Task: among 11 crystals of space group R3m, locate one whose minimum direct gap lies within 0.1 eV of 1.3 eV. Each candidate gets its own r2SCAN+D4 calculation in VASP. Earlier calculations give the mean nearest-neighbour distance for each candidate, listed in the table below.

```
candidate  mean nearest-neighbour distance (Å)
BiSbTe2Se                               3.0162
BiSbSe3                                 2.8597
ZnCdTe2                                 2.6862
InTe                                    2.8171
B2SbP                                   2.0263
InBiTe3                                 3.0040
BiSbTe2S                                2.9280
Al2Ga3P5                                2.3543
BiSbTe3                                 3.0628
BiSbS3                                  2.7339
Cd2TeSe                                 2.6955
```

Among crystals of space group R3m, a larger mean nearest-neighbour distance mostly goes with a smaller minimum direct gap, according to earlier results. The search uses this to pick candidates.

Al2Ga3P5 goes first, with a minimum direct gap of 2.3 eV. That is too high, so we move to a crystal with a larger mean nearest-neighbour distance: BiSbSe3, at 2.8597 Å. It gives 0.4 eV. Linear estimate: a mean nearest-neighbour distance of about 2.6203 Å. Nearest remaining candidate: ZnCdTe2 (2.6862 Å). Result: 1.3 eV. We stop at ZnCdTe2, whose value of 1.3 eV meets the target. The search takes three runs.